Among 11 crystals of space group P-6m2, one is sought whose minimum direct gap equals 2.502 eV within 0.200 eV. Each candidate is calculated in turn with PBEsol in GPAW. All structures had first been relaxed using r2SCAN, and these calculations start from the relaxed geometries. The table lists each candidate together with its mean atomic mass, which is already known.

| candidate | mean atomic mass (u) |
|---|---|
| Ba2Na2CS | 60.8 |
| SiGe | 50.4 |
| KCaCO3F | 22.6 |
| SiGeO4 | 27.5 |
| Lu2BeP2S | 75.5 |
| SiCO4 | 17.3 |
| SiC | 20.0 |
| SnSiO4 | 35.1 |
| Ba2Li2CS | 55.4 |
| Ca3SeS2 | 43.9 |
| HfSiO4 | 45.1 |

The choice is guided by earlier results for crystals of space group P-6m2, in which a higher mean atomic mass was mostly accompanied by a smaller minimum direct gap. For the first candidate, SnSiO4, the calculated minimum direct gap is 2.754 eV. This is too high, so the next candidate should have a higher mean atomic mass: Ca3SeS2, with 43.9 u. It gives 2.533 eV. This is close enough to the target of 2.502 eV, and the search among the crystals ends here.